The strain along [001] under uniaxial stress at which SrTi2PbO6 (P4/mmm) attains a prescribed mean nearest-neighbour distance

The mean nearest-neighbour distance of SrTi2PbO6 (P4/mmm) is to be brought to 2.0965 Å, within 0.0010 Å, by choosing the strain along [001] under uniaxial stress. Calculations use PET-MAD-S 1.6 in UPET. Only the settings -3, -2, -1 and 0 % are available for calculation.

Starting at 0 %, the result is 2.1150 Å. The last result was too high. The relevant physical fact is that stretching a crystal usually moves its atoms apart. Accordingly, -1 % was chosen next. This run gave 2.1095 Å. From a straight line through the last two results, the target lies at about -3.4 %. The next run is at -3 % and gives 2.0959 Å. The target is met within the tolerance. The search ends with this run.